Which of 10 crystals of space group I4/mmm has a volume per atom of 13.5 Å³, within 0.3 Å³? Volume per atom is calculated for one candidate at a time with PET-OMAD-S in UPET.

Each candidate is listed with its known mean atomic mass.

| candidate | mean atomic mass (u) |
|---|---|
| LuCu2Si2 | 71.6 |
| La2TeO2 | 87.5 |
| In2CuSn2 | 106.1 |
| Sn4Pb4Te3SeS4 | 118.4 |
| SrCa2F6 | 31.3 |
| MoSi2 | 50.7 |
| K2PdH4 | 26.9 |
| BaZn2P2 | 66.0 |
| TaAl2Cu | 74.6 |
| SrZn2Ag2 | 86.8 |

Among crystals of space group I4/mmm, a higher mean atomic mass has mostly gone with a larger volume per atom in earlier results, and the search uses this.

For SrZn2Ag2, the first candidate, the calculation gives 20.8 Å³. Above target. A candidate with a lower mean atomic mass is taken: MoSi2, mean atomic mass = 50.7 u, giving 13.3 Å³. Search complete: this crystal meets 13.5 Å³.